**Looking for a target effective hole mass among crystals of space group Pm that contain nitrogen**

The question here is which of 15 crystals of space group Pm that contain nitrogen has an effective hole mass of 1.1 mₑ, within 0.1 mₑ. We calculate the effective hole mass for one candidate at a time with r2SCAN in VASP 6.6.1. For each candidate, the minimum direct gap is already known from earlier calculations:

```
candidate,minimum direct gap (eV)
ScAl3N4,4.3
HfSi4GeN8,3.4
ScIn3N4,1.0
ScAl3In4N8,1.4
YScAlN3,1.0
Si2Ge3SnN8,2.8
AlGaB4N6,3.4
ScGaIn2N4,1.3
B4PN3,1.9
ZnGa2SnN4,0.6
ZnAl2SnN4,1.2
HfSi5N8,3.5
ScGa3N4,2.6
YAlIn2N4,1.3
In3BN4,0.5
```

Among crystals of space group Pm that contain nitrogen, a larger minimum direct gap has mostly gone together with a larger effective hole mass in earlier results, which helps guide the choice here.

Starting with ScGa3N4, we get 0.6 mₑ. To bring the value up, we choose a crystal with a larger minimum direct gap, namely HfSi5N8 (3.5 eV). The result is 1.2 mₑ. This one is close enough to 1.1 mₑ: HfSi5N8 gives 1.2 mₑ. That makes two runs altogether.